Problem: find the pressure for which the lattice parameter c of Ca2SiO4 (I4/mmm) is 11.50 Å, within 0.01 Å. Method: calculations with PET-OMat-S+D3(BJ), carried out in UPET 0.3.1. Keep in mind that the crystal can be computed at 0, 4, 8 and 16 GPa only.

A first run is made at 0 GPa, and it gives 11.64 Å. It is known that pressure usually shortens the lattice parameters. Since the value so far is too high, this points the search toward 4 GPa, and that setting gives 11.56 Å.

From a straight line through the two latest points, the target should be near 7.0 GPa. At 8 GPa, the nearest possible setting, we get 11.50 Å. That result is close enough to 11.50 Å, and the search stops after three runs.